Using PBEsol+D3(BJ) in SIESTA, we calculate the maximum zone-centre phonon frequency without LO shift of 10 crystals of space group P3m1 one at a time until one lies within 20.00 cm⁻¹ of 227.99 cm⁻¹. Previous calculations provide the bulk modulus of each candidate. The table lists them.

```
candidate   bulk modulus (GPa)
Al2PN                   116.98
AlIn5P6                  72.62
Zn2HgTe2Se               57.70
MgGeN2                  137.91
Ga2AsP                   79.28
Al3P2N                  104.38
Zn2PBr                   46.93
GaInSb2                  51.04
MgZnSe2                  55.07
MgSnN2                  122.24
```

Within crystals of space group P3m1, earlier results show that the maximum zone-centre phonon frequency without LO shift is mostly higher when the bulk modulus is higher. Candidates are chosen with this in mind.

The search begins with Ga2AsP, which gives 364.97 cm⁻¹. Since the value is above the target, the next choice is Zn2HgTe2Se, whose bulk modulus is lower at 57.70 GPa. The result is 238.84 cm⁻¹. This crystal is the one that was looked for, and the search ends.